Which of 12 crystals of space group P4mm has a band gap of 3.26 eV, within 0.10 eV? Candidates were calculated one after another with PBEsol in Quantum ESPRESSO 7.5. Prior to these calculations, all structures were relaxed with PBE.

The table below lists the known mean atomic mass of each candidate.

```
candidate,mean atomic mass (u)
ScHf3Al12,56.51
ZrTiPb2O6,64.95
Cd2Co3Ni3C2,60.17
ZrTiGe2O6,38.03
FeNi9PdPt,73.80
SrZrO3,45.37
SrTiO3,36.70
TiTaNbIr9,170.98
MnFe3Pd2Pt2,103.18
TaNbP2O10,35.41
ZrTiSn2O6,47.25
BaTiO3,46.64
```

Earlier results for crystals of space group P4mm show that those with a higher mean atomic mass mostly have a smaller band gap, and this trend guided the choice of candidates. Starting with ScHf3Al12, we obtain a band gap of 0.00 eV. With the value below the target, we turned to SrTiO3, whose mean atomic mass is lower at 36.70 u, giving 1.83 eV. Next, TaNbP2O10 was chosen for its lower mean atomic mass of 35.41 u, since the previous value was too low. It yields 3.20 eV. The search among crystals stopped here, with the sought crystal identified after three runs.